## Which share of Ti replaced by Hf sets the lattice parameter a of Ba2SrTi3O9 (Cmmm) to a given value

For Ba2SrTi3O9 (Cmmm), I searched for the share of Ti replaced by Hf that gives a lattice parameter a of 5.6770 Å within 0.0100 Å, using PBEsol in SIESTA 5.4.2. Only 0, 33.3, 66.7 and 100 % can be run, and nothing in between.

Starting at 66.7 % gives 5.7558 Å.

The value is above target. To find the direction, a second run at 33.3 % gives 5.6750 Å.

This meets the target within the tolerance. Total: two runs.